We have 13 crystals of space group R-3m that contain sulfur and want one with a band gap of 0.647 eV, give or take 0.050 eV. Each candidate gets its own PBEsol calculation in VASP.

The following table collects the formation energy of each candidate, as known from earlier calculations.

```
candidate	formation energy (eV/atom)
ZnPb6S7	-0.5163
Pb5Se4S	-0.5419
Cd4SnS5	-0.5236
Ba2TeS	-1.9418
TiNbS4	-0.9076
ScInS2	-1.3368
RbBiS2	-0.8098
MgPb3S4	-0.7413
ScTlS2	-1.3983
PtSn3Se2S6	-0.4182
CdSnSeS	-0.4602
CaPb3Se2S2	-0.9085
MnAuS2	-0.4634
```

The search draws on a trend in earlier results for crystals of space group R-3m that contain sulfur. Those with a higher formation energy mostly show a smaller band gap.

The first candidate is Ba2TeS, and its band gap comes out at 1.427 eV. To bring the value down, we try ScInS2, with a formation energy of -1.3368 eV/atom, which is higher. It returns 0.229 eV. The last two results, joined by a straight line, suggest a formation energy of about -1.5479 eV/atom. Among those left, ScTlS2 (-1.3983 eV/atom) fits best. Its result is 0.644 eV. This is the crystal the search is after, found after three runs.